Aim: among 10 crystals that contain tin, find one with a minimum direct gap of 0.673 eV, within 0.090 eV. Candidates are calculated one by one with PBE in the unnamed plane-wave code.

The mean atomic mass is already known for each candidate:

\begin{tabular}{lr}
\hline
candidate & mean atomic mass (u) \\
\hline
SnO2 (P4\_2/nmc) & 50 \\
SnC (zinc blende) & 65 \\
SnPb4Te2Se3 (Cm) & 144 \\
BaHfTiSnO6 (F-43m) & 58 \\
ZrSi2Ge2SnN8 (Pm) & 37 \\
MgZn2Sn3O6 (P3m1) & 51 \\
K2SnPbCl6 (P4/mmm) & 62 \\
K2MgSnF6 (C2/m) & 34 \\
Sr2ZrSnO6 (P4mm) & 48 \\
Ge3Sn3N8 (R-3m) & 49 \\
\hline
\end{tabular}

Guide for the search: in crystals that contain tin, earlier results pair a higher mean atomic mass mostly with a smaller minimum direct gap.

First candidate: ZrSi2Ge2SnN8, with a minimum direct gap of 1.850 eV. The result is too high. The next candidate is SnC, with a higher mean atomic mass of 65 u. It gives 0.622 eV. That matches the target within tolerance. The search ends with this crystal.